Search among crystals of four elements for a given effective hole mass

Which of 10 crystals of four elements has an effective hole mass within 0.070 mₑ of 0.573 mₑ? Candidates are calculated one by one with r2SCAN in GPAW 26.7.0. Earlier calculations give the minimum direct gap for every candidate, as shown in the following table.

| candidate | minimum direct gap (eV) |
|---|---|
| Cs2SnPbBr6 (Fm-3m) | 1.27 |
| Li2AlInTe4 (I-4) | 2.32 |
| BaCdAsF (P4/nmm) | 1.32 |
| LaAl2BiO6 (P-3m1) | 2.97 |
| Cs2TaAgS4 (Fddd) | 2.94 |
| Al2GaAs2P (I-4m2) | 1.84 |
| In2B3P2N3 (Cm) | 1.04 |
| ScAl2GaN4 (P-42m) | 3.90 |
| ScTaPb2O6 (Fm-3m) | 3.04 |
| NaLaHf2O6 (Amm2) | 4.48 |

To steer the search, the trend from earlier results for crystals of four elements is used. Where the minimum direct gap is larger, the effective hole mass is mostly larger as well. The search starts with Cs2TaAgS4, which gives 1.719 mₑ. Since the value is above the target, a crystal with a smaller minimum direct gap is chosen next. This is Cs2SnPbBr6 (1.27 eV), which gives 0.115 mₑ. Fitting a straight line to the last two points gives a target minimum direct gap near 1.75 eV. Al2GaAs2P, with 1.84 eV, is the nearest candidate left and gives 0.252 mₑ. The result is too low, so the next candidate has a larger minimum direct gap: Li2AlInTe4, at 2.32 eV. It gives 0.488 mₑ. The search ends without a match. Judging from the results so far and the rule guiding the search, the wanted crystal should have a minimum direct gap between 2.32 eV and 2.94 eV, but none of the remaining candidates falls in that range. The closest result was that of Li2AlInTe4, at 0.488 mₑ.